## Which biaxial strain in the (010) plane brings Al3Ni2Cu3 (C2/m) to the wanted density

To find the biaxial strain in the (010) plane at which the density of Al3Ni2Cu3 (C2/m) comes to 6.38 g/cm³ (within 0.02 g/cm³), I did a series of r2SCAN calculations with VASP. The setup allows runs at -1.5, 0, +1.5 and +3 %, but not at any other setting.

The run at 0 % came first, with 6.61 g/cm³. With the current value too high, and given that stretching a crystal usually lowers its density, the sensible next step was +3 %. It produced 6.39 g/cm³. This lands close enough to the target of 6.38 g/cm³, and the search ended after two runs.